The strain normal to the plane of FeNi (P4/mmm) depends on the biaxial strain in the (001) plane. We look for the setting that gives 1.415 %, within 0.200 %. Each run uses PET-OMat-S in UPET. We restrict the search to the settings we can compute, which are -1.5, -0.75, +0.75 and +1.5 %.

Run one uses −0.75 % and yields 0.745 %.

Here a crystal that is stretched in a plane usually gets thinner across it. Our result is too low, so −1.5 % is the sensible next step. It yields 1.468 %.

This meets the target of 1.415 %. The search ends.